At which biaxial strain in the (0001) plane does the minimum direct gap of GaAlN2 (P3m1) reach 2.88 eV, within 0.01 eV? Calculations with PBE in GPAW answer this. Prior to these calculations, PBEsol was used to relax the structures. At settings other than -2, -1, 0, +1 and +2 %, no runs can be done.

First run: 0 %, giving 2.85 eV. With the value below target and no direction yet known, a run at +2 % follows and yields 2.68 eV. Wrong direction. Turning to the other side, a run at -2 % gives 2.90 eV. Since -2 % and 0 % bracket the target, -1 % is tried next and yields 2.88 eV. This falls within the tolerance, so the search for 2.88 eV ends with four runs.